## A search over share of Ni replaced by Pt for a target density of states near the Fermi level of LaNi5 (P6/mmm)

The question here is which share of Ni replaced by Pt gives LaNi5 (P6/mmm) a density of states near the Fermi level of 1.123 states/eV per atom, within 0.020 states/eV per atom. We calculate the density of states near the Fermi level with PBE, using VASP 6.6.1. Only the settings 0, 20, 60, 80 and 100 % are open to us for calculations.

At 20 %, our first run yields 1.067 states/eV per atom.

We are below the target but cannot yet tell which way to go, so we run at 60 % as well. This gives 0.951 states/eV per atom.

The last two runs suggest, by a straight line, that the target lies at about 1 %. We therefore run at 0 %, the closest available choice, and get 1.111 states/eV per atom.

This meets the target of 1.123 states/eV per atom within the tolerance, and the search finishes after three runs.

The following table summarises each run of this search in the order it takes place.

```
share replaced (%)  DOS within 0.4 eV of the Fermi level (states/eV per atom)
20                                                                      1.067
60                                                                      0.951
0                                                                       1.111
```